Calculations with r2SCAN in VASP 6.6.1 are used, one candidate at a time, to find which of 13 crystals that contain arsenic reaches a minimum direct gap of 1.94 eV, allowing 0.08 eV. The table below lists the formation energy for each candidate, taken from earlier calculations.

```
candidate,structure,formation energy (eV/atom)
Ga2BAsP2,I-4m2,-0.24
CsZn4As3,P4/mmm,-0.41
Ga3As2P,Cmc2_1,-0.47
Tl2SnBiAsS6,P3,-0.41
Y2Mg3As4,P-43m,-0.94
Al3In2SbAs4,Cm,-0.45
ZnIn4As4S,R3m,-0.45
Al3AsP2,I-4m2,-0.70
Li3GaMo2As2O14,P-1,-2.00
YAlAs2,P3m1,-0.82
AlGa2As2N,I-4m2,-0.31
B5SbAs4,R3m,0.03
Zn2Ge2SbAsP2,P1,-0.18
```

For crystals that contain arsenic, earlier calculations indicate that where the formation energy is higher, the minimum direct gap is mostly smaller. This trend steers the search.

The search opens with ZnIn4As4S, for which the result is 0.20 eV. To bring the result up, a crystal with a lower formation energy is needed, and Y2Mg3As4, with a formation energy of -0.94 eV/atom, gives 2.02 eV. The value is close enough to the target of 1.94 eV, so the search ends with this crystal.